We're looking among 9 crystals that contain zinc for one with a maximum zone-centre phonon frequency without LO shift of 563.2 cm⁻¹, to within 10.0 cm⁻¹. We work through them one by one, using SevenNet-0+D3(BJ) in SevenNet.

From earlier calculations we already know the volume per atom for every candidate. The table lists them.

```
candidate,volume per atom (Å³)
ZnGeN2 (R3m),11.7
Zn2PbO4 (spinel),12.6
Zn5Hg2Te6S (R3m),28.7
Mg4ZnHgO6 (P-3m1),10.2
MgZnCd2O4 (P3m1),14.2
MgZnCd2Se4 (P3m1),26.5
MgZnCd2S4 (P3m1),23.0
Zn2Cd3Sn3O8 (C2),15.2
Mg2Zn3Cd2S7 (R3m),21.8
```

Looking at earlier results for crystals that contain zinc, we see that a larger volume per atom usually comes with a lower maximum zone-centre phonon frequency without LO shift. That tells us where to look.

1. Starting with MgZnCd2Se4, the result is 281.5 cm⁻¹.
2. This is too low. A crystal with a smaller volume per atom is next. This is Zn2Cd3Sn3O8, with a volume per atom of 15.2 Å³. It gives 499.7 cm⁻¹.
3. A straight line through the last two results puts the target at a volume per atom of about 11.9 Å³. The closest remaining candidate is ZnGeN2, at 11.7 Å³, and it gives 761.7 cm⁻¹.
4. The linear estimate from the last two results says volume per atom should be about 14.4 Å³. We take MgZnCd2O4, with 14.2 Å³, the closest left, and get 565.6 cm⁻¹.

This one meets the target of 563.2 cm⁻¹ within the tolerance, which makes it the crystal we were after.